**How the volume per atom of Ca2GeO4 (I4/mmm) depends on biaxial strain in the (100) plane: status of the search**

I am looking for the biaxial strain in the (100) plane at which the volume per atom of Ca2GeO4 (I4/mmm) comes to 11.595 Å³ (within 0.020 Å³), using r2SCAN in VASP. For this question I am limited to the settings -0.75, 0, +0.75 and +1.5 %, and I cannot place runs between them.

At 0 % I get 11.714 Å³. The value so far was too high. Since stretching a crystal usually gives it more volume, I moved to −0.75 %, on the side this points to, and obtained 11.595 Å³. With that, the target of 11.595 Å³ is met within the tolerance, after two runs in total.